This entry searches for the biaxial strain in the (001) plane at which the volume per atom of BaZrO3 (cubic perovskite) is 14.578 Å³, allowing 0.020 Å³. PBEsol calculations in CP2K supply the values. Runs are possible only at the following settings: -2.25, -1.5, -0.75 and 0 %.

At 0 % the result is 14.913 Å³. The value so far is too high. Since stretching a crystal usually gives it more volume, the next run moves to -1.5 %, which gives 14.585 Å³. With this result inside the tolerance, the search is complete after two runs.